PBEsol calculations in VASP 6.6.1, done one candidate at a time, are used to find which of 11 crystals of space group P1 has a formation energy within 0.10 eV/atom of −2.83 eV/atom. For each candidate, the volume per atom is available from earlier calculations:

| candidate | volume per atom (Å³) |
|---|---|
| AlGa3In2Sb3As3 | 27.5 |
| KNa3H4S4 | 23.5 |
| AlGa2In2As5 | 24.8 |
| K4Se3S3 | 28.2 |
| Ta3NbO10 | 12.0 |
| Hg4Te2SeS | 30.8 |
| NaCa2LiSi2H2O8 | 11.2 |
| ZrHf3SiCN2 | 13.9 |
| Zr3HfS8 | 19.7 |
| Zn2Sn2SbAsP2 | 24.9 |
| Zn2Cd3TeSeS3 | 24.6 |

Earlier results for crystals of space group P1 show that those with a larger volume per atom mostly have a higher formation energy, and we use this to guide the choice.

The search begins with Hg4Te2SeS, for which the formation energy is −0.15 eV/atom. Since the result is above the target, the next candidate should have a smaller volume per atom. We choose Ta3NbO10 (12.0 Å³), which gives −2.87 eV/atom. This crystal therefore meets the target of −2.83 eV/atom, and the search is complete.